### Locating a target band gap within a set of crystals that contain germanium

Calculations with VASP at the LAK level were carried out candidate by candidate to find which of 11 crystals that contain germanium has a band gap of 1.062 eV within 0.200 eV. Structural relaxation preceded these calculations and was done with PBEsol.

The mean atomic mass of each candidate, which was already known, is listed in the following table.

| candidate | mean atomic mass (u) |
|---|---|
| ZrGeO4 (I4_1/a) | 38 |
| Ge2TeSe (R-3m) | 88 |
| PdPtSiGe (Pm) | 101 |
| SiGeO4 (P2_1/c) | 27 |
| SiGeSn2O8 (P-4m2) | 39 |
| Cd2SiGeO6 (R3) | 42 |
| Si3Ge2 (C2/m) | 46 |
| Ni4Si3Ge (Pm) | 49 |
| HfSi2GeO8 (Pm) | 36 |
| W3Si5Ge (C2) | 85 |
| NiPd2PtSiGe3 (Pm) | 89 |

Earlier results for crystals that contain germanium show that those with a higher mean atomic mass mostly have a smaller band gap. This guides the choice among the candidates.

The search starts with PdPtSiGe, which yields a band gap of 0.000 eV. Since the result falls short of the target, we moved to a lower mean atomic mass and calculated W3Si5Ge (85 u), obtaining 0.189 eV. As the result is too low, Ni4Si3Ge was taken next because of its lower mean atomic mass, 49 u, and it gives 0.000 eV. For Ni4Si3Ge, the result moved away from the target rather than toward it, indicating that more than the mean atomic mass is at play. With the result below the target, we turned to HfSi2GeO8, whose mean atomic mass of 36 u is lower, and found 2.807 eV. The value lies above the target, and the next candidate, Si3Ge2, has a higher mean atomic mass of 46 u. It yields 0.955 eV. Since this lies within the tolerance, this crystal is the one that was looked for, and five runs were needed in all.